This search concerns 9 crystals of space group F-43m, of which one with a minimum direct gap within 0.20 eV of 3.33 eV is to be found. Each candidate is evaluated separately in GPAW with r2SCAN. The following values of formation energy were taken from earlier calculations on the candidates.

```
candidate   formation energy (eV/atom)
BaLaAgTeO6                      -2.040
ZrSiO4                          -3.176
MgIn4CdS8                       -0.953
BaSrHfGeO6                      -3.036
SrLaAgTeO6                      -2.016
NaLiSiH6                        -0.131
CsRbPtI6                        -1.110
NaLaHfPbO6                      -2.509
CaLaAgTeO6                      -1.937
```

For crystals of space group F-43m, earlier results indicate that the minimum direct gap is mostly smaller where the formation energy is higher. The candidates are chosen on this basis. SrLaAgTeO6 was calculated first and yielded 0.71 eV. Being below the target, the result points to a lower formation energy. For ZrSiO4 (formation energy -3.176 eV/atom), the calculation gave 5.47 eV. A straight line through the last two results put the target at a formation energy of about -2.654 eV/atom. Of the remaining candidates, NaLaHfPbO6 came nearest (-2.509 eV/atom) and gave 3.35 eV. The value falls within the tolerance, so the search was stopped at this crystal.